## Reaching a chosen lattice parameter c in WO3 (Pbcn) by adjusting pressure

For WO3 (Pbcn), we search for the pressure that yields a lattice parameter c of 7.336 Å, allowing a deviation of 0.030 Å. Each trial is a calculation with HSE06 in the unnamed code. The calculations, however, can only be carried out at 0, 4, 8 and 12 GPa, and at no other settings.

The search opens with a run at 0 GPa, and the result is 7.563 Å. The result up to this point is too high. It is known that pressure usually shortens the lattice parameters, so the setting has to be shifted accordingly, and with 4 GPa the calculation gives 7.402 Å.

Moving further in the same direction, to 8 GPa, follows from the last step having come up short. The result there is 7.277 Å. Although the target of 7.336 Å lies between the results for 4 GPa and 8 GPa, which are neighbours among the available settings, neither result is within the tolerance, so no setting meets the requirement. The nearest is 8 GPa, giving 7.277 Å. Interpolating linearly between the two suggests that the target would be reached at roughly 6.1 GPa.